Task: find the biaxial strain in the (100) plane at which the minimum direct gap of MgZnO2 (P-4m2) reaches 2.516 eV, within 0.001 eV. Each run calculates the minimum direct gap with r2SCAN in VASP. Calculations can be run at -1.6, -0.8, 0, +0.8 and +1.6 % and at no other settings.

Run 1 at +0.8 %: 2.449 eV.

This is too low, and one run does not show which way to go, so a second run is made at -0.8 %. It gives 2.514 eV.

Since the last step fell short, the next run goes on to -1.6 % and gives 2.516 eV.

That is close enough to 2.516 eV, and no further runs are made.

All runs from the steps above are collected here in the order of execution.

| strain (%) | minimum direct gap (eV) |
|---|---|
| 0.8 | 2.449 |
| -0.8 | 2.514 |
| -1.6 | 2.516 |